KLaSn2O6 (P4/mmm): choosing the biaxial strain in the (001) plane to reach a target band gap

We want to find the biaxial strain in the (001) plane at which KLaSn2O6 (P4/mmm) has a band gap of 1.11 eV, give or take 0.02 eV. The runs use vdW-DF-cx in VASP. All structures used here were first relaxed with r2SCAN. We can run the calculation at 0, +0.8, +1.6 and +2.4 %, and at no other setting.

Our starting point is 0 %, which gives 1.51 eV. Because the first run already sat at the end of the range and came out too high, every remaining setting lies on one side of it. We therefore continued with +1.6 % and obtained 1.25 eV. A straight line through the last two runs reaches the target at about +2.46 %. The nearest available setting is +2.4 %, which gives 1.12 eV. With this result inside the tolerance, the search is complete. It took three runs in total.